Which of 12 films that contain gallium has an ionisation energy of 5.3 eV, to within 0.1 eV? To answer this, the ionisation energy is calculated candidate by candidate with vdW-DF, using SIESTA. All calculations start from crystal structures that had been relaxed beforehand with PBEsol. The table below gives, for each candidate, the band gap obtained in earlier calculations.

```
candidate,crystal structure,film,band gap (eV)
AlGaPN(11-20),–,"8 Å, N at the surface",0.218
GaAlP2(11-20),–,"8 Å, P at the surface",1.447
InGaZnO4(11-20),R3m,6.6 Å,1.755
MgAlGaO4(11-20),R3m,7.9 Å,2.583
AlGaSbP(11-20),–,"8 Å, Sb at the surface",0.259
AlGaSe3(010),Cm,7.6 Å,1.062
ScAlGaN3(110),I4mm,6.5 Å,1.579
Al3GaS6(010),Cm,3.6 Å,1.677
AlGaAsP(11-20),–,"8 Å, As at the surface",1.224
GaIn2As3(100),I-4m2,8.4 Å,0.987
AlGaO3(11-20),R3c,9.8 Å,2.330
AlGa3SbAs3(010),Cm,4.1 Å,1.634
```

For films that contain gallium, earlier results indicate that a larger band gap mostly comes with a higher ionisation energy, so the next candidate is picked accordingly.

1. The first candidate is GaIn2As3(100), for which the ionisation energy comes out as 4.9 eV.
2. The result is below the target, so we continue with AlGaAsP(11-20), a candidate with a larger band gap (1.224 eV), and obtain 5.3 eV.

Since the value falls inside the tolerance, the search ends here with this crystal as the one sought.